Calculations with PET-OMat-S+D3(BJ) in UPET serve to find the biaxial strain in its plane at which the maximum zone-centre phonon frequency without LO shift of Bi2Te2Se (single layer) equals 171.4 cm⁻¹ within 1.0 cm⁻¹. Runs could be performed at -2, -1, 0, +1 and +2 % and at no other settings.

Starting at 0 %, the result is 166.2 cm⁻¹. Since the value is too low and one run leaves the direction open, the next run is at +1 %, giving 160.4 cm⁻¹. A linear estimate from the last two runs puts the target near -0.9 %. The closest setting available is -1 %, which gives 171.9 cm⁻¹. This lies within the tolerance, and the search ends after three runs.